Of 8 crystals that contain tellurium, which reaches a mean nearest-neighbour distance of 3.08 Å, within 0.03 Å? Calculations with HSE06 in the unnamed code answer this, one candidate at a time.

For all candidates the mean atomic mass is known and listed below.

\begin{tabular}{lrr}
\hline
candidate & structure & mean atomic mass (u) \\
\hline
BeTe & zinc blende & 68.3 \\
ZnTe & zinc blende & 96.5 \\
ZnBeTeSe & I-4m2 & 70.2 \\
Pb2TeSe & C2/m & 155.2 \\
TeO3 & Pnma & 43.9 \\
SnPb4TeSe4 & R3m & 139.1 \\
ZnBeTeSe & Pmm2 & 70.2 \\
ZnTe & wurtzite & 96.5 \\
\hline
\end{tabular}

Among crystals that contain tellurium, those with a higher mean atomic mass have mostly had a larger mean nearest-neighbour distance in earlier results, and the search uses this. The first candidate is ZnBeTeSe (Pmm2), with a mean nearest-neighbour distance of 2.38 Å. The value falls short of the target, so the next candidate has a higher mean atomic mass. SnPb4TeSe4, at 139.1 u, gives 3.08 Å. The result is within the tolerance. This crystal is the one sought, found after two runs.